Using PET-OMat-S in UPET, we calculate the change in volume per atom of 12 chromium-doped crystals that contain nitrogen one after the other until one reaches −0.6 % within 0.1 %.

The table below lists the distance to the site's neighbours for every candidate, taken from earlier calculations.

```
candidate,crystal structure,defect,mean distance to neighbours (Å)
MoN,P6_3/mmc,"Cr-doped, cell of 32 atoms",2.117
Si3N4,P6_3/m,"Cr-doped, cell of 28 atoms",1.839
Si2SnN4,Pm,"Cr-doped, cell of 28 atoms",1.818
W3Mo2N5,Cm,"Cr-doped, cell of 30 atoms",2.214
ZrHfTiN3,P3m1,"Cr-doped, cell of 24 atoms",2.166
VFeN2,P-4m2,"Cr-doped, cell of 32 atoms",1.873
WMoN2,P3m1,"Cr-doped, cell of 32 atoms",2.126
Ti6CN5,Cmmm,"Cr-doped, cell of 24 atoms",2.109
InN,wurtzite,"Cr-doped, cell of 48 atoms",1.914
Si2GeN4,Cc,"Cr-doped, cell of 28 atoms",1.845
NbVN2,Pmm2,"Cr-doped, cell of 32 atoms",2.119
HfWN2,P-6m2,"Cr-doped, cell of 36 atoms",2.161
```

The choice of the next candidate follows a trend seen in earlier results for chromium-doped crystals that contain nitrogen: a larger distance to the site's neighbours mostly comes with a smaller change in volume per atom.

For Cr-doped Ti6CN5, our first candidate, the calculation yields −0.9 %. The value lies below the target. We therefore choose Cr-doped InN, with a smaller distance to the site's neighbours of 1.914 Å, and obtain −1.1 %. Here Cr-doped InN departs from the expected trend and moves away from the target, so more than the distance to the site's neighbours matters. The search continues. We are below the target and move to Cr-doped Si2GeN4, whose distance to the site's neighbours of 1.845 Å is smaller. This gives 0.1 %. From a linear estimate through the last two points, the target requires a distance to the site's neighbours near 1.885 Å. The nearest remaining candidate is Cr-doped VFeN2, at 1.873 Å, which gives −0.5 %. With this crystal the search reaches its goal. It takes four runs in all.